The task is to pick, from 11 crystals of space group Cm that contain sulfur, a crystal with a formation energy of −0.3557 eV/atom within 0.0200 eV/atom. We calculate the formation energy with PBE in the unnamed code, one candidate at a time.

Earlier calculations provide the volume per atom of each candidate, and we list these values here.

<table>
<tr><th>candidate</th><th>volume per atom (Å³)</th></tr>
<tr><td>Sn4TeSe2S5</td><td>26.62</td></tr>
<tr><td>Zn3HgTe2SeS</td><td>27.18</td></tr>
<tr><td>MgCd5S6</td><td>25.53</td></tr>
<tr><td>MgHg5S6</td><td>26.23</td></tr>
<tr><td>AlGaIn2S6</td><td>21.71</td></tr>
<tr><td>MgZn5S6</td><td>20.66</td></tr>
<tr><td>Na4SiGeS4O2</td><td>21.23</td></tr>
<tr><td>Zn3CdTe2SeS</td><td>27.01</td></tr>
<tr><td>In2Te2S</td><td>34.73</td></tr>
<tr><td>ZnHgS2</td><td>23.31</td></tr>
<tr><td>MnZnS2</td><td>20.58</td></tr>
</table>

The choice is guided by a trend seen in earlier results for crystals of space group Cm that contain sulfur: a larger volume per atom mostly comes with a higher formation energy.

The first candidate is MnZnS2, and its formation energy comes out as −0.7179 eV/atom.

That falls short, so a crystal with a larger volume per atom is next. For MgCd5S6, with a volume per atom of 25.53 Å³, we find −0.7881 eV/atom.

Contrary to the rule of thumb, MgCd5S6 takes us further from the target. The volume per atom alone does not decide the outcome. Since the result is too low, we move to In2Te2S, whose volume per atom of 34.73 Å³ is larger. Its result is −0.3596 eV/atom.

The result agrees with −0.3557 eV/atom within the tolerance, so this is the crystal that was sought.